# Searching crystals that contain yttrium for a crystal with a given effective electron mass

One candidate at a time, PBE calculations in FLEUR MaX-R8.1 give the effective electron mass of 9 crystals that contain yttrium, until one reaches 0.627 mₑ within 0.040 mₑ. Before these calculations, all structures had been relaxed with PBEsol. Earlier calculations give the minimum direct gap of each candidate, listed below.

```
candidate        minimum direct gap (eV)
YAlN2 (R3m)                        2.557
YGaN2 (P-4m2)                      1.819
YGaP2 (P3m1)                       1.172
YCuO2 (R-3m)                       2.701
YScInN3 (P3m1)                     2.042
LaYAl2O6 (R32)                     4.627
YHF2 (P4/mmm)                      4.187
LuYO3 (P3m1)                       4.428
Y2ScGaN4 (R-3m)                    1.409
```

Earlier results for crystals that contain yttrium show that those with a larger minimum direct gap mostly have a larger effective electron mass. The search uses this to choose the next candidate.

The search starts with YHF2, which gives 1.860 mₑ. The result lies above the target. Next is Y2ScGaN4, whose minimum direct gap of 1.409 eV is smaller, and the calculation gives 0.316 mₑ. From the last two results, a linear estimate puts the target at about 1.969 eV in minimum direct gap. Among those left, YScInN3 is nearest at 2.042 eV, and its result is 0.474 mₑ. Linear estimate from the last two results: a minimum direct gap of about 2.655 eV. Nearest candidate left: YCuO2, with 2.701 eV, giving 0.650 mₑ. This crystal is the one that was looked for, and the search ends after four runs.